Using r2SCAN+D3(BJ) in GPAW, I searched for the biaxial strain in the (0001) plane at which Al2AsP (P3m1) has a band gap of 2.059 eV, to within 0.008 eV. The available runs cover 0, +1.2, +2.4 and +3.6 % and nothing in between.

The run at +3.6 % comes out at 1.795 eV. My first run used a setting at one end of the available range, and the value came out too low. That left only the settings on one side. I ran +2.4 % next, and it gave 2.005 eV. That moved toward the target without reaching it. Next is +1.2 %, further on, which gives 2.055 eV. That is within the tolerance, so I ended the search here after three runs.